The pressure of SnSe (rock salt) is to be brought to 0.9 GPa, within 0.5 GPa, by choosing the volume per atom. The calculations use the unnamed code with r2SCAN+D4. Calculations can be done at 25.759, 26.693, 27.816, 28.362 and 28.907 Å³ and at no other setting.

The first value, obtained at 28.907 Å³, is -2.1 GPa. It is known that a smaller volume means a higher pressure. With the current value too low, the search continues at 27.816 Å³, which yields -1.6 GPa. Moving in the same direction, since the last step did not go far enough, the next run at 26.693 Å³ yields 0.0 GPa. The last two runs, joined by a straight line, point to about 26.06 Å³. At 25.759 Å³, the nearest setting available, the result is 2.5 GPa. No available setting meets the target. The target of 0.9 GPa falls between the results of the neighbours 25.759 Å³ and 26.693 Å³, neither of which is close enough, and the nearer one is 26.693 Å³ at 0.0 GPa. Linear interpolation places the target at about 26.36 Å³.

The following table gives each of these runs in order of execution.

```
volume per atom (Å³)	pressure (GPa)
28.907	-2.1
27.816	-1.6
26.693	0.0
25.759	2.5
```